**Determination of the pressure that gives Ga2TeS2 (I4_1md) a prescribed lattice parameter a**

The aim is to establish the pressure for which the lattice parameter a of Ga2TeS2 (I4_1md) lies within 0.0100 Å of 6.9941 Å. To this end, runs at several settings were made with PBEsol in GPAW. Calculations can be performed only at the following settings: 0, 1, 2 and 4 GPa.

At 0 GPa, the starting point, the result is 7.0778 Å. At this stage the result is too high. It is known that pressure usually shortens the lattice parameters, and the search therefore moves to 1 GPa, where the value is 7.0008 Å. The deviation from the target is within the tolerance, and the search ends here.